## Finding the biaxial strain in the (0001) plane that gives VCr3Si4 (R3) a desired density

The aim here is to find the biaxial strain in the (0001) plane at which VCr3Si4 (R3) has a density of 5.17 g/cm³ to within 0.01 g/cm³. We address this with PET-OMat-S in UPET. Runs are available at 0, +0.8, +1.6 and +2.4 % and at no other settings.

At 0 %, the starting point, the result is 5.34 g/cm³. The value so far is too high. Since stretching a crystal usually lowers its density, the next run moved to +0.8 %, which gave 5.29 g/cm³.

A straight line through the last two runs reaches the target at about +2.72 %. The nearest available setting is +2.4 %, which gives 5.18 g/cm³. This is close enough to 5.17 g/cm³ to satisfy the tolerance, and the search stops at this point.